# Searching crystals that contain hafnium for a target effective hole mass

We want to find, among 11 crystals that contain hafnium, one with an effective hole mass of 3.834 mₑ give or take 0.040 mₑ. Each candidate is calculated in turn using VASP with rev-vdW-DF2. Each candidate's band gap is known from previous calculations and is listed below.

```
candidate           band gap (eV)
Hf3Si3N8 (R-3m)               1.4
HfPtS4 (P3m1)                 0.7
HfSnS4 (P3m1)                 1.0
Hf2Se3S (P3m1)                0.3
Zr3Hf2Se3S7 (P3m1)            0.4
HfCdCl6 (R-3m)                3.7
Hf2Se3S (Cm)                  0.4
HfSnSeS3 (P3m1)               0.4
HfS2 (CdI2 type)              0.9
Zr2HfSe3S3 (P3m1)             0.5
Hf2Se3S (Pm)                  0.4
```

Among crystals that contain hafnium, a larger band gap has mostly gone with a larger effective hole mass in earlier results, and the search uses this to choose candidates. First up is HfSnS4. The calculation gives an effective hole mass of 0.860 mₑ. The result is below the target. Next is HfCdCl6, whose band gap is larger at 3.7 eV, and it comes out at 3.810 mₑ. That matches 3.834 mₑ within the tolerance, so this crystal is the one, found after two runs.